Which of 12 crystals that contain gallium has a band gap of 2.8 eV, within 0.1 eV? We calculate the band gap one candidate at a time with HSE06 in PySCF. The structures come from a prior relaxation with PBE.

The table below lists the known mean atomic mass of each candidate.

| candidate | structure | mean atomic mass (u) |
|---|---|---|
| GaIn2As3 | P3m1 | 87 |
| AlGaIn2As2P2 | Pm | 67 |
| Ga4SbAsP2 | P-42m | 67 |
| GaAs | wurtzite | 72 |
| AlGaInP3 | P3m1 | 51 |
| GaInSbAs | P3m1 | 95 |
| Al2GaSb2As | P3m1 | 74 |
| ScAl2GaN4 | Pm | 28 |
| GaN | wurtzite | 42 |
| GaInN2 | P3m1 | 53 |
| GaInSb2 | P-4m2 | 107 |
| ScGaN2 | P3m1 | 36 |

Earlier results on crystals that contain gallium guide the search. In that group, crystals whose mean atomic mass is higher mostly have a smaller band gap.

ScGaN2 comes first. Its band gap is 3.1 eV. Since the value is too high, we choose GaN, with a higher mean atomic mass of 42 u, and obtain 2.8 eV. With this the target 2.8 eV is reached, and this crystal is our answer. The search uses two runs.